Which of 10 crystals that contain manganese comes to a maximum atomic spin moment of 3.891 μB, within 0.050 μB? Calculations with PBE in VASP 6.6.1, made one candidate at a time, answer this.

Earlier calculations provide the following values of the density of states near the Fermi level for the candidates.

| candidate | structure | DOS within 0.2 eV of the Fermi level (states/eV per atom) |
|---|---|---|
| MnCoNi6 | C2/m | 1.309 |
| MnAuSn | half-Heusler | 0.285 |
| MnFe2Ni | P4mm | 1.262 |
| Mn3Fe2Ni5 | P4/mmm | 0.945 |
| Mn2FeCo | P4mm | 0.948 |
| Mn2Cd2AsP | P4mm | 0.686 |
| MnCuAg2 | P4/mmm | 0.440 |
| MnCoPd2 | Pmmm | 0.846 |
| MnCuP | P4/nmm | 0.295 |
| MnFePt6 | P4/mmm | 0.841 |

For crystals that contain manganese, earlier results indicate that the maximum atomic spin moment is mostly smaller where the density of states near the Fermi level is higher. I chose the candidates accordingly.

I began with MnCoNi6, which gave 3.269 μB. To bring the value up, I chose Mn3Fe2Ni5, whose density of states near the Fermi level is lower at 0.945 states/eV per atom. Its result was 3.553 μB. From the last two results, a linear estimate pointed to a density of states near the Fermi level of about 0.512 states/eV per atom. Among the remaining candidates, MnCuAg2 was closest, with 0.440 states/eV per atom, and its result was 3.864 μB. With this result inside the tolerance, this crystal is the one sought, found after three runs.